## Which of the crystals of four elements has the effective electron mass we want?

Which of 9 crystals of four elements has an effective electron mass of 0.180 mₑ, within 0.030 mₑ? Calculations with r2SCAN in VASP, one candidate at a time, can find out. Before these calculations, the crystal structures had been relaxed with PBEsol. The table below lists the minimum direct gap of each candidate, taken from earlier calculations.

```
candidate    structure  minimum direct gap (eV)
Cs2Sn2I3Cl3      P-4m2                     0.43
ZrHfSi2S8        I-4m2                     2.19
Zn2Al2CdO6         R3m                     1.04
Zr2HfSiO8         R-3m                     2.83
CdSnTeS           P3m1                     1.26
AgAuRe2O8          I-4                     1.38
ScAl2InN4           Cm                     2.90
Rb2KScF6         Fm-3m                     7.47
Bi4PBrO4          C2/m                     0.58
```

Earlier results for crystals of four elements show that those with a larger minimum direct gap mostly have a larger effective electron mass as well, which helps guide the choice. A calculation for AgAuRe2O8 opens the search and yields 0.899 mₑ. Too high, then. Next is Cs2Sn2I3Cl3, whose minimum direct gap of 0.43 eV is smaller, and it yields 0.119 mₑ. A straight line through the last two results puts the target at a minimum direct gap of about 0.50 eV. Of the candidates left, Bi4PBrO4 comes nearest (0.58 eV), and it gives 0.187 mₑ. This is the crystal the search was looking for, found after three runs.